Goal: a band gap of 0.84 eV, within 0.05 eV. Candidates: 9 crystals that contain indium. Method: PBEsol in Quantum ESPRESSO 7.5, one candidate per run. Each candidate's mean atomic mass is known in advance. It is given below.

```
candidate,mean atomic mass (u)
Sr3Al6InCd2Sb3 (P31m),75.3
InCuPd2 (P3m1),97.8
AlIn3As4 (R3m),83.9
Al4InP5 (R3m),37.8
Ga4InAsP4 (I-4),59.3
Ga2In5N7 (R3m),58.0
YAl2InN4 (P2/m),39.2
AlIn2Cu3O6 (P-3m1),45.3
Mn3In2Re3C2 (P-4m2),97.7
```

Earlier results for crystals that contain indium help here. In these, the band gap is mostly smaller when the mean atomic mass is higher.

We begin with InCuPd2 and get 0.00 eV. That is too low. So a crystal with a lower mean atomic mass is next: Ga4InAsP4, with 59.3 u. It gives 1.23 eV. A linear estimate from the last two results gives a mean atomic mass of about 71.5 u. The closest remaining candidate is Sr3Al6InCd2Sb3 (75.3 u). Its result is 0.00 eV. Answer: none. After three runs, the wanted mean atomic mass should fall between 59.3 u and 75.3 u. None of the remaining candidates has a mean atomic mass in that interval. The nearest result was Ga4InAsP4's, at 1.23 eV.